The volume per atom across crystals of space group C2 and a match to the target

To find which of 15 crystals of space group C2 has a volume per atom within 0.600 Å³ of 18.383 Å³, I calculated the candidates in turn with PBEsol, using VASP. These are the candidates, each with its known mean atomic mass:

| candidate | mean atomic mass (u) |
|---|---|
| ZrHfN2 | 74.4 |
| Mg3Zn3Al4N8 | 27.2 |
| AlIn3Hg2Te8 | 128.1 |
| AlCuAs2P2 | 50.4 |
| Si2Se3S | 54.2 |
| HfSi2Ge3N8 | 40.3 |
| HfCdSi2O7 | 41.7 |
| TaAlAs | 94.3 |
| Al2B3N5 | 15.6 |
| In2CdSe2S2 | 80.6 |
| Si2SnO6 | 30.1 |
| Co4Rh3Ru5 | 87.5 |
| LiAl4Cu3O8 | 27.1 |
| Cu3Au2Sn | 117.2 |
| Ba4Si7Ge | 68.2 |

Earlier results for crystals of space group C2 show that those with a higher mean atomic mass mostly have a larger volume per atom, so I used that to guide my choice.

First up was Al2B3N5, at 7.536 Å³. As the last result was too low, the search moved to a higher mean atomic mass and took Ba4Si7Ge (68.2 u), giving 25.199 Å³. From a linear estimate based on the last two results, the target should be near a mean atomic mass of 47.9 u. The closest remaining candidate is AlCuAs2P2, at 50.4 u, which gave 18.520 Å³. That makes this the crystal I was after, matching 18.383 Å³ closely enough.